# Finding a crystal with a chosen band gap among crystals that contain oxygen

The task is to find a crystal among 13 crystals that contain oxygen whose band gap is 4.6 eV. A deviation of 0.2 eV is allowed. We calculate one candidate after another with G0W0@PBE in VASP 6.6.1. Before these calculations, all structures were relaxed with r2SCAN. Each candidate comes with a known mean atomic mass. Here are the values.

| candidate | structure | mean atomic mass (u) |
|---|---|---|
| SiGe3O8 | C2 | 31 |
| SiO2 | P6_222 | 20 |
| SiO2 | C2/c | 20 |
| NaZnCO3F | P-6m2 | 24 |
| Sr2ZrHfO6 | Fm-3m | 54 |
| YAlO3 | R3m | 33 |
| BaCaTi2O6 | P4/mmm | 37 |
| MgZn2O3 | I-4m2 | 34 |
| CaHf2PbO6 | Amm2 | 70 |
| AlGaCu2O4 | P-3m1 | 36 |
| CO2 | P6_222 | 15 |
| TiSi2GeO8 | P3m1 | 25 |
| Rb2TaNbO6 | Pmm2 | 54 |

For crystals that contain oxygen, earlier results link two properties. A higher mean atomic mass mostly comes with a smaller band gap. We pick candidates with this in mind. We start with Rb2TaNbO6. The result is 3.7 eV. The result is below the target. The next candidate should have a lower mean atomic mass. We take BaCaTi2O6, whose mean atomic mass is 37 u. It gives 3.2 eV. With BaCaTi2O6, the result moved in the wrong direction. The rule of thumb failed here. Other factors besides the mean atomic mass must matter. The search goes on. We are below the target. Next is SiGe3O8, with a lower mean atomic mass of 31 u. Its result is 6.7 eV. This is too high. So we pick a crystal with a higher mean atomic mass: AlGaCu2O4, with 36 u. It gives 2.5 eV. A linear estimate from the last two results points to a mean atomic mass near 34 u. The closest remaining candidate is MgZn2O3 (34 u). The result is 3.0 eV. This is too low. So we pick a crystal with a lower mean atomic mass: YAlO3, with 33 u. It gives 4.7 eV. This crystal meets the tolerance. The search ends after six runs.